At what share of Ti replaced by Zr does HfTiO (P2/m) reach a lattice parameter b of 3.1914 Å, to within 0.0070 Å? I run PBEsol calculations in VASP to answer that. Keep in mind that the setup allows 0, 25, 50, 75 and 100 % and nothing else.

Starting at 50 %, I get a value of 3.1651 Å. The value is too low. With only one run I cannot tell the direction, so I try 75 % next and get 3.1947 Å. It falls within the tolerance, which ends the search after two runs. Interpolating between the runs, exactly 3.1914 Å would come at about 72.2 %.